**Finding the strain along [1-100] under uniaxial stress that gives Ga4InAs5 (R3m) a chosen transverse strain**

The aim is to find the strain along [1-100] under uniaxial stress at which Ga4InAs5 (R3m) has a transverse strain of −0.18 %, to within 0.04 %. Each trial setting is calculated with PBE using VASP. Runs are available at -1.6, -0.8, +0.8 and +1.6 % and at no other settings.

At −1.6 %, the starting point, the calculation yields 0.38 %.

The value obtained so far is too high. Since a crystal that is stretched in one direction usually shrinks across it, the next run uses +0.8 %, which gives −0.18 %. The result is close enough to the target of −0.18 %, and no further runs are needed.